The aim here is to find the biaxial strain in the (0001) plane at which the mean nearest-neighbour distance of Zn3HgS4 (P3m1) reaches 2.342 Å, within 0.001 Å. Calculations with PBEsol in VASP provide the answer. Runs are available at -2, -1, 0, +1 and +2 % and at no other settings.

The search begins at -1 %, where the result is 2.335 Å. So far the result is too low. Physics offers a guide here: stretching a crystal usually moves its atoms apart. Following that hint, the next run uses +1 % and yields 2.347 Å. A straight line through the last two runs reaches the target at about +0.2 %. The nearest available setting is 0 %, which gives 2.342 Å. That is within the tolerance, so the search ends there, after three runs.